This search targets a band gap of 0.936 eV, within 0.010 eV, for HfGeSn2O8 (Pmmm). The variable is the biaxial strain in the (100) plane, and PBE calculations in GPAW supply each value. Before these calculations, the crystal structures had been relaxed with PBEsol. We restrict the runs to -1.6, -0.8, 0, +0.8 and +1.6 %, and no intermediate settings are computed.

We begin at 0 % and obtain 1.078 eV. The value lies above the target. One run alone does not reveal the direction, so we try +1.6 % next and obtain 0.942 eV. This is within the tolerance of the target value, so the search ends.